Pressure as a means to set the minimum direct gap of SrCaZrHfO6 (F-43m)

At which pressure does the minimum direct gap of SrCaZrHfO6 (F-43m) come to 5.50 eV, within 0.01 eV? This is answered with HSE06@PBE in GPAW. The structures used here come from an earlier relaxation with r2SCAN. The available runs are limited to 0, 3, 6 and 12 GPa.

At 0 GPa, the first run gives 5.38 eV. Too low a result at the end of the range leaves only one direction open. The first run gave such a result. The next run therefore uses 3 GPa. It yields 5.42 eV. The last step went the right way, but not far enough. The next run is at 6 GPa, further on. It gives 5.45 eV. A linear estimate from the last two runs puts the target near 11.0 GPa. The closest available setting is 12 GPa, which gives 5.50 eV. The result is close enough to the target. The search took four runs.